This section records a search among 10 crystals of space group Pm that contain iodine for one with a formation energy of −0.42 eV/atom, with a tolerance of 0.04 eV/atom. Candidates are calculated one after another with r2SCAN+D3(BJ) using VASP.

The following table lists the volume per atom of the candidates, drawn from calculations carried out earlier.

```
candidate   volume per atom (Å³)
W4As4I3Br                   22.7
W4As4IBr3                   22.0
Be4IBr6Cl                   27.1
WAsI                        23.6
ReWMo2P4I4                  22.4
Bi4S4ICl3                   27.2
Hf2P3I3                     26.7
Ti2P3I3                     26.0
Bi4S4I3Cl                   29.9
W2As2IBr                    22.3
```

Earlier results for crystals of space group Pm that contain iodine show that those with a larger volume per atom mostly have a lower formation energy. This trend, which holds for crystals of space group Pm that contain iodine, guides the choice of candidates.

The first calculation, for WAsI, yields 0.15 eV/atom. Since the result exceeds the target, Hf2P3I3 is chosen next for its larger volume per atom of 26.7 Å³. Its value is −0.62 eV/atom. A linear estimate based on the last two results puts the required volume per atom at about 25.9 Å³. The nearest candidate left is Ti2P3I3, with 26.0 Å³, and the calculation gives −0.59 eV/atom. The search ends here without a result. By the rule applied and the data gathered, the volume per atom of the wanted crystal ought to lie between 23.6 Å³ and 26.0 Å³. No remaining candidate has a value in this window. The closest approach was −0.59 eV/atom, for Ti2P3I3.